Here the goal is a lattice parameter c of 13.436 Å for Ge11Sn5 (Pm), to within 0.040 Å, by adjusting the share of Sn replaced by Si. I did the calculations with PBEsol in VASP. For this I'm restricted to runs at 0, 40, 60, 80 and 100 %.

At 80 % the first calculation gives 13.115 Å. The value is below the target, and with a single point I can't tell the direction, so I tried 60 % next, which gives 13.264 Å. Fitting a straight line to the last two points puts the target near 37 %, so I ran the closest available setting, 40 %, and got 13.450 Å. That is within the tolerance, so I stopped there.